Looking for the right effective electron mass among crystals of space group I-42m

Which of these 9 crystals of space group I-42m has an effective electron mass of 0.291 mₑ, within 0.010 mₑ? We find out by calculating effective electron mass for one candidate after another with r2SCAN in GPAW.

Earlier calculations give us the band gap for each candidate, listed here:

| candidate | band gap (eV) |
|---|---|
| In4As3P | 0.329 |
| Li2CdGeTe4 | 1.087 |
| BaAl2SnO6 | 1.397 |
| K3TaO8 | 3.862 |
| AlGaIn2Sb4 | 0.550 |
| MgZn3O4 | 1.850 |
| Zn2AlAgS4 | 2.428 |
| NaLaPb2O6 | 0.445 |
| CaCu2GeSe4 | 0.965 |

So to pick the next candidate, we lean on what earlier results show for crystals of space group I-42m: those with a larger band gap mostly have a larger effective electron mass.

We start with K3TaO8, and its effective electron mass comes out at 1.529 mₑ. Too high. Next is AlGaIn2Sb4, whose band gap is smaller at 0.550 eV, and it gives 0.039 mₑ. The linear estimate from the last two results says band gap should be about 1.110 eV. We take Li2CdGeTe4, with 1.087 eV, the closest left, and get 0.263 mₑ. Too low. Next is BaAl2SnO6, whose band gap is larger at 1.397 eV, and it gives 0.322 mₑ. Think of it as a window on band gap, from 1.087 eV up to 1.397 eV. The results so far, together with the rule behind the search, say the crystal for 0.291 mₑ belongs in there. No candidate we still have untried is inside the window. Li2CdGeTe4 is the closest, with 0.263 mₑ.